Screening crystals with the rock-salt structure that contain oxygen by mean nearest-neighbour distance

The question: which of 10 crystals with the rock-salt structure that contain oxygen has a mean nearest-neighbour distance of 2.316 Å, within 0.020 Å? The mean nearest-neighbour distance is calculated with LAK in VASP, one candidate at a time.

The candidates and their known mean atomic mass:

| candidate | mean atomic mass (u) |
|---|---|
| CdO | 64.2 |
| MgO | 20.2 |
| NiO | 37.3 |
| BeO | 12.5 |
| ZnO | 40.7 |
| SmO | 83.2 |
| CaO | 28.0 |
| FeO | 35.9 |
| SrO | 51.8 |
| BaO | 76.7 |

For crystals with the rock-salt structure that contain oxygen, mean atomic mass and mean nearest-neighbour distance tend to rise together. A higher mean atomic mass mostly means a larger mean nearest-neighbour distance. This trend steers the search.

1. The search begins with SrO, which gives 2.603 Å.
2. We are above the target. We pick a crystal with a lower mean atomic mass. That is CaO, with 28.0 u, and it gives 2.418 Å.
3. Linear estimate from the last two results: mean atomic mass about 14.9 u. Closest remaining candidate BeO (12.5 u) gives 1.818 Å.
4. The linear estimate from the last two results is a mean atomic mass of about 25.4 u. Among the remaining candidates, MgO is nearest, with 20.2 u. The result is 2.102 Å.

The search ends here without a match. From the results so far and the rule that guided the search, the wanted crystal should have a mean atomic mass between 20.2 u and 28.0 u. None of the untried candidates has a mean atomic mass in that range. The closest result was that of CaO, at 2.418 Å.